The question is which biaxial strain in its plane brings the band gap of HfTeSe (single layer) to 0.63 eV, within 0.03 eV. Calculations with r2SCAN in GPAW 26.7.0 answer it. The set of possible settings is limited to 0, +1.2, +2.4 and +4.8 %.

Starting at 0 % yields 0.31 eV. The first setting lay at the edge of the range. The resulting value was too low. The search could only continue in one direction. It continued with +1.2 %. The value there is 0.47 eV. The linear estimate from the last two runs is about +2.4 %. The closest setting on offer is +2.4 %. The result is 0.62 eV. This is within the tolerance. The search ends.